**Searching crystals that contain niobium for a chosen band gap**

Using HSE06 in VASP 6.6.1, we calculate the band gap of 9 crystals that contain niobium one at a time until one reaches 1.6 eV, within 0.1 eV. From earlier calculations, each candidate has the following mean nearest-neighbour distance:

| candidate | structure | mean nearest-neighbour distance (Å) |
|---|---|---|
| NbRuAs | half-Heusler | 2.5535 |
| NbCoSi | half-Heusler | 2.4078 |
| NbN | WC type | 2.2149 |
| KNaNb2O6 | Pmma | 2.1340 |
| NbRuP | half-Heusler | 2.5037 |
| Ta3NbO10 | Cm | 1.9247 |
| NbRuBi | half-Heusler | 2.6980 |
| Nb2O5 | C2/m | 1.8434 |
| NbRuSb | half-Heusler | 2.6500 |

For crystals that contain niobium, earlier results link a larger mean nearest-neighbour distance to a smaller band gap in most cases. We let this steer the search. First we calculate NbRuBi, which gives a band gap of 1.1 eV. The value is too low. Next comes NbRuSb, whose mean nearest-neighbour distance of 2.6500 Å is smaller, and it gives 1.0 eV. The result for NbRuSb moves away from the target, against the rule of thumb, so the mean nearest-neighbour distance does not decide everything. Since the value lies below the target, we move to a smaller mean nearest-neighbour distance and take NbRuP, at 2.5037 Å. It yields 0.9 eV. The value for NbRuP departs from the target, against expectation. We keep in mind that the mean nearest-neighbour distance is only a guide, and go on. Since the value lies below the target, we move to a smaller mean nearest-neighbour distance and take NbCoSi, at 2.4078 Å. It yields 1.6 eV. So this is the crystal we want. The search takes four runs in total.